The aim is to find the shear strain between [1-100] and [11-20] that brings the band gap of MgI2 (CdI2 type) to 3.36 eV within 0.01 eV, using PBE+D3(BJ) calculations performed in VASP. The available runs are restricted to the settings 0, +1.12, +2.25 and +3.38 %.

Starting at 0 %, the calculation returns 3.48 eV. Because the initial run was made at the extreme setting and its value was too high, the search could continue in one direction only. At +2.25 % the value is 3.40 eV. A linear estimate from the last two runs places the target near +3.4 %. The closest setting available, +3.38 %, yields 3.35 eV. The target of 3.36 eV is reached at +3.38 %, where the result is 3.35 eV, after three runs.